Dependence of the density of Al2Ir (P4/mmm) on the biaxial strain in the (001) plane

For Al2Ir (P4/mmm), the biaxial strain in the (001) plane is varied until the calculated density equals 7.687 g/cm³ within 0.020 g/cm³. All runs use PBE in GPAW. Calculations are available only at the settings 0, +1, +2 and +3 %.

The initial run is made at +3 % and gives 7.512 g/cm³. At this stage the value was too low. It is known that stretching a crystal usually lowers its density. The search therefore turned to +2 %, and the result was 7.636 g/cm³. Since the previous step was in the right direction but too short, the search goes further, to +1 %, where the result is 7.760 g/cm³. No available setting meets the tolerance. The settings +1 % and +2 % are neighbours, and the target of 7.687 g/cm³ lies between their results, but neither result is close enough. The closer of the two is +2 %, with 7.636 g/cm³. A straight line between the two results reaches the target at about +1.6 %.